## A crystal with a prescribed effective hole mass from among crystals of four elements

The question here is which of 12 crystals of four elements has an effective hole mass of 1.4 mₑ, to within 0.1 mₑ. I calculated the effective hole mass of the candidates one after another with PBE, using CP2K. The crystal structures were relaxed beforehand with PBEsol.

The band gap of every candidate is known from earlier calculations and is given in the following table.

```
candidate,structure,band gap (eV)
Zr2TiPb3O9,Pm,2.5
BaHfGa2O6,I-42m,2.7
Cs3RbI2Br2,R-3m,4.0
HfTiSi2O8,I-4m2,2.6
Y2Al2In3N7,R3m,1.4
Sr2ScTaO6,Amm2,1.5
Sr3HfSn2O9,P4/mmm,1.8
Al2GaIn2As5,Pm,0.4
LiTa2AgO6,R-3,2.1
Mg2SiGeN4,Pc,3.4
La4HfTi3O14,R-3m,3.0
Y6ScGaN8,P2/m,0.3
```

Earlier results for crystals of four elements show that those with a larger band gap mostly have a larger effective hole mass. I used this trend to guide the choice of candidates.

The search opened with Y6ScGaN8, which yielded 0.4 mₑ. With the result too low, I selected Sr3HfSn2O9, which has a larger band gap of 1.8 eV. It yielded 1.7 mₑ. A linear estimate from the last two results places the target near a band gap of 1.5 eV. The nearest remaining candidate is Sr2ScTaO6, with 1.5 eV, which gave 1.5 mₑ. With this result inside the tolerance, I identified this crystal as the one sought.